### Finding the biaxial strain in the (001) plane that gives VCo2MoSi2 (Pmn2_1) the wanted in-plane stress

The aim is to find the biaxial strain in the (001) plane at which VCo2MoSi2 (Pmn2_1) reaches an in-plane stress of −6.68 GPa, to within 0.60 GPa. We use PBEsol calculations, run in VASP. We can only run the calculation at -1.5, -0.75, +0.75 and +1.5 %.

The first run, at +1.5 %, gives 6.16 GPa. With the value too high at this point, the physics helps: more stretching needs more tensile stress. Following that, the next setting is +0.75 %, which gave 3.17 GPa.

Drawing a straight line through the last two results puts the target at about −1.72 %. We run at −1.5 %, the closest setting available, and get −6.82 GPa. That falls within the tolerance, which finishes the search after three runs.